Among 11 crystals of space group P3m1, one with an effective hole mass of 0.367 mₑ (tolerance 0.010 mₑ) is sought. The effective hole mass is calculated candidate by candidate using rSCAN in GPAW 26.7.0. These calculations start from structures that had already been relaxed with PBEsol.

Each candidate's minimum direct gap is already known from earlier work and is given in the table below.

```
candidate,minimum direct gap (eV)
AlIn2N3,0.71
YAlN2,2.93
BeCdSeS,2.40
ScGaSb2,0.82
Al6AsP5,2.61
ScGaP2,1.76
Al3Ga3AsP5,1.82
ScGaAs2,1.29
Al2AsP,2.52
Zn3SeS2,2.15
SiGe,0.84
```

Candidates are picked using a trend seen in earlier results for crystals of space group P3m1, where a larger minimum direct gap mostly goes with a larger effective hole mass. The first calculation, for ScGaSb2, gives an effective hole mass of 0.185 mₑ. The result falls short of the target, so a crystal with a larger minimum direct gap is needed. SiGe, with 0.84 eV, gives 0.167 mₑ. Against expectation, the value for SiGe is further from the target, so the minimum direct gap is only part of the picture. As the result is too low, the search moves to a larger minimum direct gap, choosing ScGaP2 (1.76 eV). This gives 0.347 mₑ. The last two results, joined by a straight line, reach the target at a minimum direct gap of approximately 1.86 eV. The next candidate is therefore Al3Ga3AsP5 (1.82 eV), giving 0.365 mₑ. That matches the target of 0.367 mₑ, and the search stops after four runs.